The aim is to find the biaxial strain in the (0001) plane at which the density of NiTe2 (CdI2 type) equals 8.030 g/cm³ to within 0.010 g/cm³. Calculations were performed with LDA in CP2K 2026.2. The computed settings are restricted to -2, -1, 0, +1 and +2 %.

At 0 %, the first calculation yields 7.964 g/cm³. The value obtained so far is too low, and stretching a crystal usually lowers its density. The search therefore moved to -2 %, where the result is 8.088 g/cm³. A linear estimate based on the last two runs gives about -1.1 %. Of the available settings, -1 % is closest. It yields 8.029 g/cm³. The run at -1 % gives 8.029 g/cm³, which meets the target of 8.030 g/cm³. The search required three runs.

The following table lists all runs in chronological order.

<table>
<tr><th>strain (%)</th><th>density (g/cm³)</th></tr>
<tr><td>0</td><td>7.964</td></tr>
<tr><td>-2</td><td>8.088</td></tr>
<tr><td>-1</td><td>8.029</td></tr>
</table>